## Tuning the mean nearest-neighbour distance of AlN (wurtzite) through the share of Al replaced by B

To find the share of Al replaced by B at which AlN (wurtzite) attains a mean nearest-neighbour distance of 1.78 Å, within 0.02 Å, we performed a series of r2SCAN calculations with VASP. Since runs are possible only at 0, 12.5, 50, 75 and 100 %, the answer is restricted to these values.

The search started from 0 %, which gives a value of 1.89 Å.
With the first run at the edge of the range giving too high a value, the search could continue in one direction only, and the run at 50 % then gave 1.66 Å.
From a linear estimate through the previous two runs, the target should lie at about 24 %. The closest setting that can be used is 12.5 %, and it gives 1.79 Å.
This is close enough to the target of 1.78 Å to fall within the tolerance, which ended the search.